The question is which pressure gives NaI (rock salt) a mean nearest-neighbour distance of 3.23 Å, to within 0.01 Å. I answered it with SevenNet-l3i5 calculations in SevenNet 0.13.0. Runs are only available at 0, 0.5, 1 and 1.5 GPa.

I started at 0 GPa and got 3.27 Å.

Since pressure usually brings the atoms closer together and the value so far is too high, 1 GPa is the next setting to try. It gives 3.20 Å.

A straight line through the last two runs reaches the target at about 0.57 GPa. The nearest available setting is 0.5 GPa, which gives 3.23 Å.

That meets the target of 3.23 Å within the tolerance, so no further runs are needed.